## Finding a target minimum direct gap among crystals that contain aluminium

The task is to find, among 9 crystals that contain aluminium, a crystal with a minimum direct gap of 5.173 eV, give or take 0.200 eV. Calculations with G0W0@PBE, carried out in VASP, are made for one candidate after another. Before these calculations, the crystal structures had been relaxed with a different method, namely PBEsol. The mean atomic mass is already known for every candidate, and the table below lists it.

```
candidate           structure  mean atomic mass (u)
Al2Ga2As3P                 Cm                 56.14
LaYAl2O6               P4/mmm                 37.78
Al3GaSb2As2             P-4m2                 68.00
Al2S3                      Cc                 30.03
Al3InN4                  P3m1                 31.47
YAlO3        cubic perovskite                 32.78
Al4SbAsP2                  Cm                 45.82
AlTlAsP                   R3m                 84.31
ScAlO3                    R3c                 23.99
```

For crystals that contain aluminium, earlier results suggest that the mean atomic mass and the minimum direct gap tend to move in opposite directions: a higher mean atomic mass mostly comes with a smaller minimum direct gap. This guides the choice of candidates. The first candidate is ScAlO3, and its minimum direct gap comes out as 7.524 eV. That result is too high, so a crystal with a higher mean atomic mass comes next: Al4SbAsP2, whose mean atomic mass is 45.82 u. It gives 1.569 eV. A straight line through the last two results puts the target at a mean atomic mass of about 32.61 u. Of the candidates left, YAlO3 comes nearest, at 32.78 u, and it gives 5.247 eV. With that, the search is over, since this crystal matches the target within the tolerance after three runs.